The question considered here is the pressure at which MgZnO2 (P3m1) attains a lattice parameter a of 3.250 Å, with a tolerance of 0.002 Å. Calculations with PBEsol, carried out in VASP, are used to answer it. Calculations are available only at 0, 2.5, 5 and 10 GPa.

Initially, a run is made at 0 GPa. It returns 3.267 Å. Pressure usually shortens the lattice parameters, as is known. As the value so far is too high, the search continues with 5 GPa, which produces 3.237 Å.

A straight line through the last two runs reaches the target at about 2.8 GPa. The nearest available setting lies at 2.5 GPa, where the result is 3.251 Å. This lies within the tolerance, and no further runs are required.

The table below summarises every run described above, in the sequence in which it was performed.

| pressure (GPa) | a (Å) |
|---|---|
| 0 | 3.267 |
| 5 | 3.237 |
| 2.5 | 3.251 |